Using HSE06@PBE in GPAW, we calculate the minimum direct gap of 15 crystals that contain selenium one after the other until one of them comes within 0.070 eV of 1.523 eV. We took the structures as relaxed with r2SCAN and did not relax them again. Each candidate's mean atomic mass is already available and is shown in the table.

| candidate | structure | mean atomic mass (u) |
|---|---|---|
| Cd3SeS2 | P3m1 | 80.05 |
| Zn4TeSe3 | P3m1 | 78.25 |
| BaMgSe2O7 | Ama2 | 39.23 |
| AlInTl2Se4 | I-42m | 108.31 |
| Ge4Se7S | C2 | 72.95 |
| Cd3SeS2 | R3 | 80.05 |
| Be4TeSe3 | P-43m | 50.07 |
| MgZn5Se3S3 | P3m1 | 57.02 |
| AlGaAg2Se4 | I-4 | 78.54 |
| Zn2Pb3Se2S3 | Cm | 100.65 |
| RuSe2 | Pa-3 | 86.34 |
| SnSeS | I2_12_12_1 | 76.58 |
| MgZnSe2 | Cm | 61.91 |
| CdSe3C | R-3c | 72.27 |
| Li2ZrSeO6 | R3 | 28.01 |

In crystals that contain selenium, as earlier results show, the minimum direct gap mostly decreases as the mean atomic mass becomes higher. This served as our guide in the search.

1. First we calculate AlInTl2Se4 and obtain 1.154 eV.
2. The result is below the target. We therefore pick RuSe2, whose mean atomic mass is lower at 86.34 u, and obtain 1.305 eV.
3. The next candidate is chosen with a straight line through the last two results, which meets the target at a mean atomic mass of about 54.62 u. This is closest to MgZn5Se3S3 (57.02 u), which gives 2.642 eV.
4. The result is above the target. We therefore pick Cd3SeS2 (P3m1), whose mean atomic mass is higher at 80.05 u, and obtain 1.526 eV.

This crystal is the one the search was after. Finding it took four runs in total.